This search determines the biaxial strain in the (111) plane that gives CaO (rock salt) a maximum zone-centre phonon frequency without LO shift of 259.6 cm⁻¹ within 2.0 cm⁻¹. Each run is a PBEsol calculation in VASP. Only the following settings can be computed: -1.6, -0.8, 0, +0.8 and +1.6 %.

The first run, at 0 %, gives 276.7 cm⁻¹. Too high so far. To find out which way to go, a second run is made at -1.6 %, with the result 294.9 cm⁻¹.

The linear estimate from the last two runs is about +1.50 %. The closest setting that can be run is +1.6 %, and it gives 259.9 cm⁻¹. This is within the tolerance, and the search ends here.